For GaCo (CsCl type), the question is which biaxial strain in the (111) plane gives a strain normal to the plane of 0.6 %, to within 0.1 %. It is answered with OFR2 calculations in VASP 6.6.1. The available settings are limited to -1.5, -0.75, +0.75 and +1.5 %.

A first run at +1.5 % yields −0.9 %.

+0.75 % is chosen next because the value is too low and a crystal that is stretched in a plane usually gets thinner across it. It gives −0.5 %.

From the last two runs, a linear estimate places the target at roughly −1.31 %. The run at −1.5 %, the nearest setting, yields 1.2 %.

A straight line through the last two runs reaches the target at about −0.71 %. The nearest available setting is −0.75 %, which gives 0.6 %.

That meets the target of 0.6 % within the tolerance, and the search stops after four runs.